# Identification of a crystal with the required elastic constant C11 among crystals of space group Fd-3m

The elastic constant C11 is calculated with PBEsol in VASP 6.6.1 for one candidate at a time, until one of 12 crystals of space group Fd-3m gives 134.86 GPa within 10.00 GPa. The table below lists the mean nearest-neighbour distance of every candidate, as obtained in earlier calculations.

| candidate | mean nearest-neighbour distance (Å) |
|---|---|
| WS2 | 2.4129 |
| Sc2Ti2O7 | 1.9801 |
| Hf3N4 | 2.0987 |
| Al2Si2O7 | 1.8052 |
| KAlO2 | 2.1307 |
| Lu2Hf2O7 | 2.0951 |
| Zr3N4 | 2.1238 |
| Ta2Cd2O7 | 2.0457 |
| ZnCu | 2.5252 |
| MnO2 | 1.9000 |
| La2Zr2O7 | 2.1593 |
| LiAl | 2.7409 |

Earlier results for crystals of space group Fd-3m show that those with a larger mean nearest-neighbour distance mostly have a lower elastic constant C11. This is used to guide the choice of candidates.

The first candidate is Sc2Ti2O7, with an elastic constant C11 of 384.30 GPa. This is too high, so a crystal with a larger mean nearest-neighbour distance is taken next: WS2, with 2.4129 Å. It gives 163.26 GPa. From a straight line through the two latest results, a mean nearest-neighbour distance of about 2.4685 Å is expected. Of the remaining crystals, ZnCu (2.5252 Å) is nearest, giving 133.45 GPa. With 133.45 GPa, ZnCu meets the target of 134.86 GPa. In all, three runs were made.